The question here is which of 13 crystals of space group I-4 has a minimum direct gap of 2.02 eV, to within 0.08 eV. We calculate the minimum direct gap for one candidate at a time with HSE06 in VASP 6.6.1.

We already have the mean atomic mass for all the candidates. It is given in the table below.

\begin{tabular}{lr}
\hline
candidate & mean atomic mass (u) \\
\hline
CuAgHgSiTe4 & 113.8 \\
Al2CuAuSe4 & 78.8 \\
ZnCuAgSiS4 & 49.1 \\
MgHgSn2As4 & 95.3 \\
CuAgHgSiS4 & 66.0 \\
CuAgHgSiSe4 & 89.5 \\
Al4InSb4P & 74.1 \\
MgAg2SiTe4 & 97.3 \\
InCu2BS4 & 47.6 \\
ZnAgPO4 & 38.3 \\
MgCuAgSiS4 & 44.0 \\
CdCu2GeSe4 & 78.5 \\
CdAgAuSiSe4 & 95.2 \\
\hline
\end{tabular}

For crystals of space group I-4, previous results suggest that the minimum direct gap is usually smaller when the mean atomic mass is higher. This steers the search.

For CdAgAuSiSe4, the first candidate, the calculated minimum direct gap is 0.99 eV.

The result is too low. Choosing a lower mean atomic mass, we take Al4InSb4P, whose mean atomic mass is 74.1 u, and get 2.06 eV.

This crystal is the one sought, which ends the search after two runs.